This section looks for the shear strain between [1-100] and [0001] that brings the band gap of AlSb (wurtzite) to 1.86 eV within 0.01 eV. Each run is a GLLB-SC calculation in GPAW. All structures used here were first relaxed with PBEsol. Runs can only be done at the following settings: 0, +1.5, +3 and +4.5 %.

At +4.5 %, our first calculation gives 1.79 eV. The first run used the setting at one end of the range, and its result was too low. That leaves only the settings on one side, so the next run uses +3 %, which gives 1.85 eV. That is close enough to 1.86 eV, and the search ends after two runs.